The task is to find the biaxial strain in the (11-20) plane that gives GaAlN2 (P3m1) a minimum direct gap of 4.297 eV, to within 0.030 eV. The runs use G0W0@PBE in VASP 6.6.1. All structures were taken after a relaxation with PBEsol. Calculations are available only at the following settings: -1, 0, +1 and +2 %.

The search begins at +2 %, with a result of 3.862 eV. Starting at an extreme setting gave a value below the target. The remaining candidates therefore all lie on one side, and 0 % is tried next. The result is 4.306 eV. The result is close enough to the target of 4.297 eV, and the search stops here. The runs, interpolated, give about +0.04 % as the setting for exactly 4.297 eV.